Searching films that contain iron for a chosen surface energy

This search goes through 11 films that contain iron to find one whose surface energy is 1.6 J/m², within 0.1 J/m². Candidates are run one at a time with PBE in VASP 6.6.1.

We start from the mean nearest-neighbour distance of the candidates, taken from earlier calculations and collected in the table below.

```
candidate       crystal structure    film  mean nearest-neighbour distance (Å)
Fe3Pd(010)                   Cmmm   4.2 Å                                2.468
DyFe2Ge2(100)              I4/mmm   4.0 Å                                2.488
Sr2FeO4(001)               I4/mmm  12.4 Å                                2.105
Fe2CoNiB2(110)               Fmm2   3.6 Å                                1.966
FeNi2(100)                 I4/mmm   6.3 Å                                2.422
FeB(001)                     Pnma   8.0 Å                                1.913
KFe2As2(101)               I4/mmm   7.2 Å                                2.520
FeCoNi(100)                  Imm2   5.0 Å                                2.401
FeCoB2(010)                  Amm2   7.2 Å                                1.935
MnFeSe2(11-20)              P-3m1   3.8 Å                                2.514
FeNi3B2(110)                 Fmm2   3.6 Å                                1.943
```

Earlier results for films that contain iron show that those with a larger mean nearest-neighbour distance mostly have a lower surface energy. This guides which candidate to try next.

1. For the first candidate, FeCoB2(010), the calculation gives 3.2 J/m².
2. Too high, so we choose a larger mean nearest-neighbour distance. The next candidate is FeCoNi(100) (2.401 Å), which gives 2.3 J/m².
3. Since the value is too high, we pick KFe2As2(101), whose mean nearest-neighbour distance is larger at 2.520 Å. The calculation gives 0.8 J/m².
4. A straight line through the last two results puts the target at a mean nearest-neighbour distance of about 2.457 Å. Of the candidates left, Fe3Pd(010) comes nearest (2.468 Å), and it gives 1.8 J/m².
5. A linear estimate based on the last two results points to a mean nearest-neighbour distance of about 2.478 Å. The nearest candidate still available is DyFe2Ge2(100), with 2.488 Å. It gives 1.4 J/m².

After five runs, the workflow stops without finding a suitable crystal. The earlier results and the search rule point to a mean nearest-neighbour distance between 2.468 Å and 2.488 Å. No candidate left to try lies in that interval, and the nearest value we obtained was 1.8 J/m², for Fe3Pd(010).